# Share of B replaced by Sn as a control parameter for the lattice parameter c of BP (wurtzite)

At which share of B replaced by Sn does BP (wurtzite) reach a lattice parameter c of 5.3446 Å, within 0.0030 Å? We determine this by PBEsol calculations with the unnamed plane-wave code. In this protocol, the allowed settings are fixed to 0, 2.78, 4.17 and 6.25 %. Intermediate settings cannot be run.

Run 1 is made at 2.78 %. Result: 5.3073 Å. This is too low, and one point alone does not tell us which way to move. The second run, at 4.17 %, gives 5.3196 Å. The last two runs, joined by a straight line, point to roughly 7.0 %. At 6.25 %, the nearest setting available, the result is 5.3434 Å. That is close enough to the target, and no further run is needed.